Let's find which biaxial strain in the (001) plane brings the in-plane stress of Si2SnO6 (C2) to 0.380 GPa, within 0.090 GPa. The calculations use PBEsol in GPAW. We can only run the calculation at a fixed set of settings, namely -1.5, -0.75, +0.75 and +1.5 %.

Our first setting is +1.5 %, and it gives 0.825 GPa. The current value is too high. It is known that more stretching needs more tensile stress. Following that, the next setting is +0.75 %, with a result of 0.423 GPa. That is within the tolerance, so the search ends here, after two runs.